# Volume per atom of LiAl (Fd-3m) tuned by strain along [001] under uniaxial stress

The question was at which strain along [001] under uniaxial stress the volume per atom of LiAl (Fd-3m) came to 16.12 Å³, within 0.01 Å³. This was answered by PBE calculations in the unnamed code. Only the settings 0, +1, +2 and +3 % were available for runs.

Run 1 was made at 0 % and gave 16.04 Å³.

Since the value was too low and stretching a crystal usually gives it more volume, the setting was moved to +2 %. That run gave 16.12 Å³. That met the target within the tolerance. The search was closed after two runs.